### Crystals of three elements: locating a target transverse speed of sound

Given 15 crystals of three elements, we look for one whose transverse speed of sound equals 1.716 km/s within 0.070 km/s, calculating candidates one by one with MACE-MPA-0 in MACE. For each candidate, the mean nearest-neighbour distance from earlier calculations is:

```
candidate         mean nearest-neighbour distance (Å)
Cd2SnO4 (spinel)                               2.0987
HfSn3Se8 (R-3m)                                2.7274
ZnCdO2 (Cmmm)                                  2.0523
SiSn3O8 (C2)                                   1.9062
AuRhBi4 (I422)                                 3.0397
ZrHf3C4 (Pm-3m)                                2.3351
Mg4TeSe3 (P-43m)                               2.6350
LaNdS2 (P4/mmm)                                2.9083
Pb2SeS (C2/m)                                  3.0376
Hf3VN4 (Pm-3m)                                 2.2334
Ga3As2P (I-4m2)                                2.4404
LaWO4 (Cmmm)                                   2.0635
NiPtRu2 (C2/m)                                 2.6198
CoNiCu2 (R-3m)                                 2.5018
AlCuAg2 (P3m1)                                 2.6402
```

In earlier results for crystals of three elements, crystals with a larger mean nearest-neighbour distance mostly have a lower transverse speed of sound. This rule, which applies to crystals of three elements, directs the search.

1. A first calculation, for LaNdS2, yields a transverse speed of sound of 2.591 km/s.
2. The value exceeds the target, so the choice moves to a larger mean nearest-neighbour distance. AuRhBi4 (3.0397 Å) gives 0.903 km/s.
3. A straight line through the last two results puts the target at a mean nearest-neighbour distance of about 2.9764 Å. Of the remaining candidates, Pb2SeS comes nearest (3.0376 Å). It gives 1.737 km/s.

The result meets the target of 1.716 km/s, so this is the crystal that was looked for.